Among 13 cobalt-doped crystals, one with a substitution energy of 0.8 eV, within 0.2 eV, was searched for by calculating candidates one by one with r2SCAN+rVV10 in the unnamed plane-wave code.

Earlier calculations provide the distance to the site's neighbours for every candidate, as given below.

| candidate | crystal structure | defect | mean distance to neighbours (Å) |
|---|---|---|---|
| PtMo3 | Pm-3n | Co-doped, cell of 32 atoms | 2.73 |
| ZnS | R3m | Co-doped, cell of 30 atoms | 2.29 |
| SiC | P3m1 | Co-doped, cell of 40 atoms | 1.92 |
| MgGeAs2 | I-42d | Co-doped, cell of 40 atoms | 2.31 |
| Mn2Al | I4/mmm | Co-doped, cell of 27 atoms | 2.42 |
| GaFe3 | Fm-3m | Co-doped, cell of 32 atoms | 2.47 |
| AlAgO2 | P6_3/mmc | Co-doped, cell of 32 atoms | 1.92 |
| WSi2 | P6_222 | Co-doped, cell of 27 atoms | 2.55 |
| RuP2 | Pnnm | Co-doped, cell of 24 atoms | 2.30 |
| NbN | NiAs type | Co-doped, cell of 48 atoms | 2.22 |
| CdGeP2 | I-42d | Co-doped, cell of 32 atoms | 2.17 |
| Rh | fcc | Co-doped, cell of 27 atoms | 2.65 |
| Si | Cmcm | Co-doped, cell of 60 atoms | 2.27 |

Among cobalt-doped crystals, a larger distance to the site's neighbours has mostly gone with a lower substitution energy in earlier results. The search was guided by this relation.

Starting with Co-doped ZnS, we obtain a substitution energy of 1.1 eV. Next, Co-doped RuP2 was chosen for its larger distance to the site's neighbours of 2.30 Å, since the previous value was too high. It yields 0.8 eV. Accordingly, this is the crystal being sought, found after two runs.